Aim: find the share of Mo replaced by Ta at which Mo (bcc) has a Poisson's ratio of 0.3144, within 0.0020. The runs use EAM in LAMMPS 22 Jul 2025. Worth bearing in mind that runs are limited to 0, 25, 50, 75 and 100 %.

The first run, at 100 %, gives 0.3416. As the opening run used the end-most setting and the result was too high, the search can only go one way from here. 50 % gave 0.3242. A straight line through the last two runs reaches the target at about 22 %. The nearest setting available is 25 %, which gives 0.3150. That is near enough to 0.3144. Search finished after three runs.